One at a time, 14 point defects in crystals that contain zinc are calculated with r2SCAN+D4 in the unnamed code until one gives a maximum gap near the Fermi level of 1.801 eV within 0.100 eV.

Earlier calculations give the distance to the site's neighbours of each candidate, as listed below.

\begin{tabular}{lrrr}
\hline
candidate & crystal structure & defect & mean distance to neighbours (Å) \\
\hline
CaZn3O4 & R3m & 25\% F & 2.1596 \\
ZnInAsSe & R3m & Cd-doped, cell of 28 atoms & 2.6735 \\
Zn2In2S5 & R3m & Br-doped, cell of 36 atoms & 2.4204 \\
ZnCdSi2P4 & I-4 & Sb-doped, cell of 40 atoms & 2.6745 \\
Zn3AlInO6 & R3m & Ga-doped, cell of 44 atoms & 1.8834 \\
MgZnH4O4 & C2/m & Ga-doped, cell of 40 atoms & 2.0240 \\
Zn3N2 & Ia-3 & C-doped, cell of 40 atoms & 2.0689 \\
Zn2AsHO5 & P-1 & Si-doped, cell of 36 atoms & 1.6301 \\
ZnSiO3 & Ibam & Mg-doped, cell of 40 atoms & 1.9228 \\
MgZn6Te7 & R3m & Al-doped, cell of 42 atoms & 2.6812 \\
Zn7TeSe2S4 & R3m & In-doped, cell of 42 atoms & 2.6978 \\
MgZn4Te2Se3 & Cm & 6.67\% As & 2.3929 \\
ZnAl2O4 & spinel & P-doped, cell of 28 atoms & 2.2576 \\
Zn3Cd2Se4S & R3m & In-doped, cell of 40 atoms & 2.6014 \\
\hline
\end{tabular}

For point defects in crystals that contain zinc, earlier results show that a larger distance to the site's neighbours mostly goes with a smaller maximum gap near the Fermi level. This trend guides the choice of the next candidate. Starting with In-doped Zn3Cd2Se4S yields 1.075 eV. Next is MgZn4Te2Se3 with 6.67% As, whose distance to the site's neighbours of 2.3929 Å is smaller. Its result is 1.811 eV. With this, the crystal sought is found after two runs.